At which strain along [0001] under uniaxial stress does the volume per atom of MgSn3 (P6_3/mmc) come to 26.244 Å³, within 0.010 Å³? We answer this with PBE calculations in the unnamed code. Runs are available at -1, -0.5, 0, +0.5 and +1 % and at no other setting.

At 0 %, the first calculation yields 26.182 Å³.

It is known that stretching a crystal usually gives it more volume. As the present result is too low, the search continues with +0.5 % and finds 26.245 Å³.

That meets the target of 26.244 Å³ within the tolerance, and the search stops after two runs.